I wanted to find the biaxial strain in the (0001) plane at which WN (P6_3/mmc) has a density of 16.773 g/cm³ (tolerance 0.050 g/cm³), so I ran VASP with PBEsol at several settings. Runs are possible only at -4.5, -3, -1.5 and 0 %.

Starting at 0 %, I got a value of 16.396 g/cm³. The last result was too low, and since stretching a crystal usually lowers its density, -3 % was the sensible next setting. That run gave 17.116 g/cm³. The last two runs, joined by a straight line, point to about -1.6 %. I went with -1.5 %, the closest I could do, which gave 16.747 g/cm³. That falls within the tolerance, so I did not need further runs. It took three runs in all.